The goal is to find, among 12 crystals that contain tellurium, a crystal whose minimum direct gap is 2.059 eV to within 0.070 eV. The minimum direct gap was computed with HSE06@PBE in GPAW, candidate by candidate. Before these calculations, the structures had been relaxed with PBE, which is another method.

For each candidate, the mean atomic mass is already available:

\begin{tabular}{lr}
\hline
candidate & mean atomic mass (u) \\
\hline
Te5Se (P2) & 119.5 \\
Ge3Sn2Te5 (C2/m) & 109.3 \\
Zn4Te2SeS (P3m1) & 78.5 \\
KSrLaTeO6 (F-43m) & 48.9 \\
BaZrAg2Te4 (Cmm2) & 119.3 \\
MgCd2Te3 (I-4m2) & 105.3 \\
Zn3Cd5Te8 (Cm) & 111.2 \\
B2Te5 (I4/m) & 94.2 \\
GaTlTeSe (C2) & 120.2 \\
Zn4CdTe4S (Imm2) & 91.6 \\
ZnSnPb6Te8 (P2/m) & 153.0 \\
In8TeSeS6 (Cm) & 82.3 \\
\hline
\end{tabular}

For crystals that contain tellurium, earlier results suggest that those with a higher mean atomic mass mostly have a smaller minimum direct gap. That helps narrow down which candidate to try. B2Te5 comes first, at 1.593 eV. Too low means going to a lower mean atomic mass. For In8TeSeS6 (mean atomic mass 82.3 u) the result is 2.103 eV. This crystal fits 2.059 eV, which means the search is over after two runs.